Which of 11 crystals of space group Pmmm that contain oxygen has a mean nearest-neighbour distance of 1.77 Å, to within 0.02 Å? The mean nearest-neighbour distance is calculated for one candidate after another with r2SCAN in the unnamed plane-wave code. The mean atomic mass is already known for each candidate and is listed below.

| candidate | mean atomic mass (u) |
|---|---|
| SiGe2SnO8 | 35.00 |
| Ti3GeO8 | 28.69 |
| Hf3GeO8 | 61.34 |
| Zr3GeO8 | 39.52 |
| Si3GeO8 | 23.74 |
| SiGeO4 | 27.45 |
| BaZrHfPbO6 | 71.02 |
| Zr3SiO8 | 35.81 |
| ZnCd3O4 | 58.33 |
| BaSrZrHfO6 | 59.07 |
| ZrHfTi2O8 | 41.12 |

Earlier results for crystals of space group Pmmm that contain oxygen show that those with a higher mean atomic mass mostly have a larger mean nearest-neighbour distance. This guides the choice among the candidates. The first candidate is ZnCd3O4, with a mean nearest-neighbour distance of 2.25 Å. Since the result is too high, Si3GeO8 is chosen next for its lower mean atomic mass of 23.74 u, and it gives 1.78 Å. That matches 1.77 Å closely enough, so the search stops after two runs.